Among 12 crystals that contain zirconium, we searched for one with an elastic constant C33 of 664.57 GPa, within 10.00 GPa, calculating the elastic constant C33 with PET-OMat-S in UPET for one candidate at a time.

The following table lists the candidates together with their volume per atom, taken from earlier calculations.

| candidate | structure | volume per atom (Å³) |
|---|---|---|
| Zr2VCN2 | P3m1 | 11.237 |
| Zr2TaP3 | I4/mmm | 17.656 |
| Zr2RuC | P6_3/mmc | 15.776 |
| ZrNbSiC | R3m | 15.298 |
| ZrHf4N5 | I4/mmm | 11.746 |
| SrZrPd2P2 | R3m | 21.305 |
| Zr3Hf2CN4 | I4mm | 12.134 |
| ZrMoSiC | R3m | 14.603 |
| Zr2Hf3N5 | R-3m | 11.845 |
| Zr2WMo3N6 | P3m1 | 10.794 |
| ZrHfCu2Si4 | P4mm | 15.399 |
| TbYZr2Cu4Ru4 | P3m1 | 16.747 |

Earlier results for crystals that contain zirconium showed that those with a larger volume per atom mostly had a lower elastic constant C33. This trend guided the choice of candidates.

1. The calculation for Zr3Hf2CN4, the first candidate, yielded 494.79 GPa.
2. As the result was too low, Zr2WMo3N6 followed, with a smaller volume per atom of 10.794 Å³. It gave 661.10 GPa.

The search among crystals ended here, as this candidate matched the target within the tolerance.